Using VASP with r2SCAN, we change the share of Te replaced by Se for AgInTe2 (I-42d) until its mean nearest-neighbour distance lies within 0.008 Å of 2.679 Å. Only 0, 25, 50, 75 and 100 % are available as settings for the runs.

The first run, at 75 %, gives 2.648 Å. Too low. With a single point the direction is unknown, so we try 25 %, which gives 2.703 Å. A linear estimate based on the last two runs gives about 47 %. The closest setting available is 50 %, with 2.683 Å. That meets the target 2.679 Å within the tolerance. Search complete after three runs.